### Matching a required minimum direct gap among films that contain zirconium

The task is to find, among 12 films that contain zirconium, one with a minimum direct gap of 2.7 eV within 0.1 eV. Candidates are calculated one by one with PBEsol in the unnamed plane-wave code. The following table lists the mean nearest-neighbour distance for every candidate, taken from earlier calculations.

```
candidate,crystal structure,film,mean nearest-neighbour distance (Å)
ZrInAgTe3(010),P2_1/m,8.2 Å,2.80
ZrSe2(100),P2_1/c,19.2 Å,2.61
ZrPtSn2Te8(110),–,"11 Å, Zr at the surface",2.75
Sr2ZrHfO6(100),I4/m,5.7 Å,2.08
Sr2ZrTiO6(100),I4/m,5.6 Å,2.00
ZrHfO4(100),I-4m2,6.0 Å,1.98
Zr5Ti5Se2O18(100),–,"10 Å, Se at the surface",1.96
ZrO2(100),P2_1/c,10.1 Å,2.04
ZrTiO4(100),–,"10 Å, O at the surface",1.93
Zr2SO3(100),–,"10 Å, S at the surface",2.11
Zr2AuIrSn2(11-20),R3m,4.5 Å,2.62
ZrGe2O6(10-10),P-31m,12.7 Å,1.87
```

For films that contain zirconium, earlier results link a larger mean nearest-neighbour distance to a smaller minimum direct gap in most cases. The choice of the next candidate follows this trend.

The search starts with ZrPtSn2Te8(110), which gives 0.3 eV.

To raise the result, a crystal with a smaller mean nearest-neighbour distance is taken: Zr2SO3(100) (2.11 Å). Its result is 1.6 eV.

This is too low, so the next candidate has a smaller mean nearest-neighbour distance: ZrGe2O6(10-10), at 1.87 Å. It gives 2.8 eV.

This is the crystal that was looked for, and the search stops here.